We ask which of 12 crystals that contain tantalum has a Young's modulus of 337.3 GPa, within 20.0 GPa, and calculate the Young's modulus one candidate at a time with PET-OMat-S in UPET.

From earlier calculations, the formation energy of each candidate is known:

```json
[
  {"candidate": "Zr2TaMoB8", "structure": "Pmmm", "formation energy (eV/atom)": -0.74},
  {"candidate": "YTaP2Cl2", "structure": "R-3m", "formation energy (eV/atom)": -0.65},
  {"candidate": "Ta2SeC", "structure": "Imm2", "formation energy (eV/atom)": -0.31},
  {"candidate": "TaNb3Sb2As2", "structure": "Pmm2", "formation energy (eV/atom)": -0.32},
  {"candidate": "TaVC2", "structure": "I4_1/amd", "formation energy (eV/atom)": -0.52},
  {"candidate": "ZrTaCo4Si4", "structure": "Cmmm", "formation energy (eV/atom)": -0.65},
  {"candidate": "TiTaNbN3", "structure": "P-62m", "formation energy (eV/atom)": -1.29},
  {"candidate": "Ta4Nb2CN2", "structure": "C2", "formation energy (eV/atom)": -0.80},
  {"candidate": "TaNbCN", "structure": "P4/mmm", "formation energy (eV/atom)": -0.77},
  {"candidate": "ZrTiTa2Co8", "structure": "P3m1", "formation energy (eV/atom)": -0.26},
  {"candidate": "TaCu3Se4", "structure": "I-42m", "formation energy (eV/atom)": -0.34},
  {"candidate": "TaN", "structure": "P-62m", "formation energy (eV/atom)": -1.19}
]
```

Among crystals that contain tantalum, a higher formation energy mostly goes with a lower Young's modulus, according to earlier results. The search uses this to pick the next candidate.

For TaNb3Sb2As2, the first candidate, we obtain a Young's modulus of 181.1 GPa.

Too low. The next candidate, YTaP2Cl2, has a lower formation energy (-0.65 eV/atom) and yields 45.1 GPa.

With YTaP2Cl2, the value moves away from the target despite the rule of thumb. The formation energy is thus not the only factor, and we go on. Since the value lies below the target, we choose a lower formation energy and calculate TiTaNbN3 (-1.29 eV/atom), which gives 392.1 GPa.

A linear estimate from the last two results suggests a formation energy of about -1.19 eV/atom. Among those left, TaN is closest with -1.19 eV/atom. Its result is 450.6 GPa.

The rule of thumb fails for TaN, whose result moves away from the target, showing that the formation energy does not settle everything. The search proceeds. Since the value lies above the target, we choose a higher formation energy and calculate TaNbCN (-0.77 eV/atom), which gives 348.7 GPa.

This crystal is the one the search looks for, so it ends here.